Which of 13 crystals of space group Cm has a mean nearest-neighbour distance of 2.579 Å, to within 0.030 Å? The mean nearest-neighbour distance is calculated with PBE in VASP, one candidate at a time. The table lists the mean atomic mass of each candidate, which is already known.

\begin{tabular}{lr}
\hline
candidate & mean atomic mass (u) \\
\hline
CdSnO2 & 65.78 \\
Ga3In3Sb5P & 99.45 \\
Co3NiCu2 & 60.43 \\
B2SbN & 39.35 \\
Al2Ga3SbN6 & 39.08 \\
TiTa5C2N4 & 86.06 \\
In8AsP7 & 75.64 \\
Si7Sn2C3 & 39.17 \\
AlBAs2 & 46.91 \\
HfSnS3O & 68.23 \\
Al2GaIn2As4P & 68.40 \\
Ga2In4As3N3 & 72.13 \\
AlGa2Sb2As & 80.81 \\
\hline
\end{tabular}

For crystals of space group Cm, earlier results link a higher mean atomic mass with a larger mean nearest-neighbour distance in most cases. That trend steers the choice of candidate.

First candidate: Al2GaIn2As4P. It gives 2.489 Å. Below the target, so the search moves to a higher mean atomic mass. In8AsP7, with 75.64 u, gives 2.584 Å. The crystal matches the target of 2.579 Å, so no further crystals need checking.